# The mean nearest-neighbour distance of InP (zinc blende) as a function of thickness of a film with (110) faces

We want to find the thickness of a film with (110) faces at which InP (zinc blende) has a mean nearest-neighbour distance of 2.492 Å, to within 0.001 Å. The calculations use Vashishta in LAMMPS. Keep in mind that the runs are limited to 6.2, 10.4, 14.5 and 18.7 Å.

A first run at 18.7 Å comes out at 2.521 Å.

We started at the edge of the range and landed too high. From here the search can only go one way, so we try 10.4 Å. This gives 2.506 Å.

The direction was right, but we are not there yet. At 6.2 Å, further on, we get 2.492 Å.

This lands close enough to 2.492 Å, and we stop.